We look for a crystal with a minimum direct gap of 3.792 eV, give or take 0.100 eV, among 13 crystals of space group P3m1. The calculations use r2SCAN in VASP and are done for one candidate at a time. The following table gives the known mean atomic mass of each candidate.

```
candidate   mean atomic mass (u)
ScCuTe2                    90.93
AlInB2N4                   27.43
AlGaBN3                    24.92
Ga3AsN4                    42.51
NaAu2Br2Cl                102.03
Cd3HgTe4                  131.03
B3BiAs2                    65.21
Al2GaN3                    27.62
AlIn5N6                    57.09
Cd3HgSe2S2                 94.99
Sc5Al3N8                   26.11
Pb2SbBr                   154.02
Al2InP3                    43.62
```

Among crystals of space group P3m1, a higher mean atomic mass mostly goes with a smaller minimum direct gap, according to earlier results. This helps us choose the next candidate.

Starting with Al2InP3, we find a minimum direct gap of 2.435 eV. Since the value is too low, we look for a lower mean atomic mass. AlGaBN3, at 24.92 u, gives 3.792 eV. We can stop here, since AlGaBN3 gives 3.792 eV, close enough to the target of 3.792 eV.